# Determination of the strain along [100] under uniaxial stress giving a set density for Rb2CaHfSe4 (C2/m)

Target: a density of 4.893 g/cm³ within 0.006 g/cm³ for Rb2CaHfSe4 (C2/m). Variable: strain along [100] under uniaxial stress. Calculations: PBE, GPAW. Given: calculations can be carried out at 0, +1.2, +2.4 and +3.6 % and at no intermediate or further setting.

At +2.4 %, the first run gives 4.843 g/cm³. The value so far is too low. Since stretching a crystal usually lowers its density, the next setting is 0 %, on the side this indicates. It gives 4.905 g/cm³.

Since the target falls between the results at 0 % and +2.4 %, the next run is at +1.2 %, which lies between them. Result: 4.875 g/cm³. The available settings do not reach 4.893 g/cm³ within the tolerance. The bracketing neighbours are 0 % and +1.2 %, and the closer of the two is 0 %, with 4.905 g/cm³. Joining the two results by a straight line, the target corresponds to about +0.5 %.